### Finding the strain along [001] under uniaxial stress at which SrCaO4 (I422) reaches a target mean nearest-neighbour distance

Using PBEsol in Quantum ESPRESSO 7.5, I look for the strain along [001] under uniaxial stress at which SrCaO4 (I422) reaches a mean nearest-neighbour distance of 1.8325 Å, within 0.0008 Å. Available settings: -1.5, 0, +1.5 and +3 %. Calculations at other settings are not possible.

Run one, at 0 %: 1.8378 Å. The value so far is too high. Since stretching a crystal usually moves its atoms apart, I moved to −1.5 %, which gives 1.8330 Å. It matches the target of 1.8325 Å within the tolerance. Search complete.